Target for this search: a change in volume per atom of −1.15 % for W (bcc), within 0.20 %, set by choosing the pressure. The runs are done with PBE+rVV10L in VASP 6.6.1. The available settings are 4, 8, 12 and 16 GPa, and runs at settings in between are not possible.

At 8 GPa, the first result is −2.42 %. That is too low, and one run does not show which way to go, so a second run follows at 12 GPa. It gives −3.53 %. A straight line through the last two runs reaches the target at about 3.4 GPa. The nearest available setting is 4 GPa, which gives −1.24 %. Being within the tolerance, this result concludes the search.